We calculate the density of 10 crystals that contain molybdenum one after another, with MACE-MPA-0 in MACE 0.3.16, until one lands within 0.100 g/cm³ of 8.013 g/cm³. The table gives the known mean atomic mass of each candidate.

```
candidate           mean atomic mass (u)
TiNbMo2N4 (Pmmm)                   48.59
TiMo2SnS8 (C2/m)                   51.25
MoAs (NiAs type)                   85.44
FeCo2Mo3B3 (Amm2)                  54.89
WMoGeC (P3m1)                      91.11
ZrNb2MoN4 (P2/m)                   53.63
Nb2Ru9Mo (P4/mmm)                  99.28
TiNbMo2N4 (P3m1)                   48.59
TaNb2Co8Mo (P-4m2)                 77.85
W2MoSi4Ge2 (Cm)                    80.14
```

Earlier results for crystals that contain molybdenum show a trend: the mean atomic masses and densities mostly rise together. This trend steers the choice of the next candidate.

1. The search begins with TiMo2SnS8, whose density is 4.125 g/cm³.
2. The result falls short of the target. We move to a higher mean atomic mass and pick MoAs (85.44 u), which gives 8.874 g/cm³.
3. By a straight line through the last two results, the target lies near a mean atomic mass of 79.24 u. Closest among those left is W2MoSi4Ge2 with 80.14 u, and it gives 9.465 g/cm³.
4. The rule of thumb fails for W2MoSi4Ge2, whose result lies further from the target. Other factors than the mean atomic mass matter too. Since the value is too high, we choose FeCo2Mo3B3, whose mean atomic mass is lower at 54.89 u. Its result is 8.959 g/cm³.
5. Since the value is too high, we choose ZrNb2MoN4, whose mean atomic mass is lower at 53.63 u. Its result is 8.022 g/cm³.

The value falls within the tolerance, which makes this the crystal the search looks for.